Progress on finding a wanted volume per atom among crystals that contain potassium

Which of 12 crystals that contain potassium has a volume per atom of 28.5 Å³, within 0.7 Å³? We calculate the volume per atom one candidate at a time with LAK in VASP.

We already know the mean atomic mass of all candidates, as the following table shows.

| candidate | structure | mean atomic mass (u) |
|---|---|---|
| K2BaGeO4 | I-4 | 44.0 |
| KMgBi | P4/nmm | 90.8 |
| KScTi2O6 | Amm2 | 27.6 |
| K2GeSnCl6 | Pm | 48.2 |
| KYSn2O6 | Amm2 | 46.1 |
| K3NaSe2O8 | P-3m1 | 30.4 |
| KTaSe3 | cubic perovskite | 91.4 |
| KHf2BiO6 | I-42m | 70.1 |
| KScTeS | R3m | 60.9 |
| KTeCN | Pbcm | 48.2 |
| KYHf2O6 | Amm2 | 58.1 |
| K2TaNbO6 | Amm2 | 44.8 |

For crystals that contain potassium, earlier results show that the volume per atom mostly rises with the mean atomic mass, with a higher mean atomic mass giving a larger volume per atom. This steers the search.

For K3NaSe2O8, the first candidate, we get 15.5 Å³. Too low. We therefore turn to KScTeS, whose mean atomic mass is higher at 60.9 u, and obtain 28.1 Å³. With this result the crystal matches 28.5 Å³, and the search stops after two runs.